The target is a transverse strain of -0.429 % for Si4Ge5Sn (I-4), with a tolerance of 0.040 %. Runs with PET-OMat-S in UPET are made at different values of the strain along [001] under uniaxial stress until it is met. The accessible settings are limited to -1.6, -0.8, +0.8 and +1.6 %.

The search begins at +0.8 %, which yields -0.214 %. So far the value is too high. The relevant fact is that a crystal that is stretched in one direction usually shrinks across it. Accordingly, +1.6 % is tried next. Its result is -0.426 %. This lies within the tolerance of the target, and the search ends.